**Identifying crystals that contain lanthanum with a target elastic constant C12**

Using VASP 6.6.1 at the PBE level, we calculate the elastic constant C12 of 14 crystals that contain lanthanum one at a time until a value of 77.03 GPa, within 4.00 GPa, is found. The candidates are listed below together with their volume per atom, as obtained in earlier calculations.

| candidate | structure | volume per atom (Å³) |
|---|---|---|
| KLaZr2O6 | Fm-3m | 14.435 |
| LaSnPb2 | P4/mmm | 29.907 |
| La3AlGe | Pm-3m | 37.493 |
| La3AlB | Pm-3m | 29.639 |
| KLaTi2O6 | Fm-3m | 12.176 |
| KLaHf2O6 | Fm-3m | 14.066 |
| LaSb2As3 | P-6m2 | 26.852 |
| Ba2LaSbO6 | Fm-3m | 16.695 |
| LaSn3 | Cu3Au type | 27.993 |
| NaLaSO | P4/nmm | 20.134 |
| La2Se2S | P-6m2 | 35.112 |
| La2PN | P4/mmm | 23.533 |
| Cs2NaLaCl6 | Fm-3m | 34.614 |
| LaGa2BiO6 | R3 | 12.351 |

Among crystals that contain lanthanum, previous calculations show that a larger volume per atom generally accompanies a lower elastic constant C12. The selection is informed by this correlation. The search starts with KLaTi2O6, yielding 104.76 GPa. As this exceeds the target, a crystal with a larger volume per atom is chosen next: NaLaSO, with 20.134 Å³, which gives 30.00 GPa. The last two results, joined by a straight line, point to a volume per atom of about 15.128 Å³. Among the candidates left, KLaZr2O6 is nearest, with 14.435 Å³, and gives 77.59 GPa. As this matches the target within the tolerance, the crystal sought has been found and the search terminates.